At which share of Si replaced by Ti does the formation energy of SiO2 (P6_3/mmc) reach -2.87 eV/atom, within 0.01 eV/atom? Calculations with PBEsol in VASP can answer this. Runs were possible at a fixed set of settings only. These were 0, 25, 50, 75 and 100 %.

The first run is at 25 %. It gives -2.90 eV/atom. This falls short of the target. A single run cannot show the trend, so we test 75 %. It gives -2.99 eV/atom. A linear estimate puts the target at roughly 8 %. We try 0 %, the nearest setting, and get -2.87 eV/atom. The target is reached, and the search ends after three runs.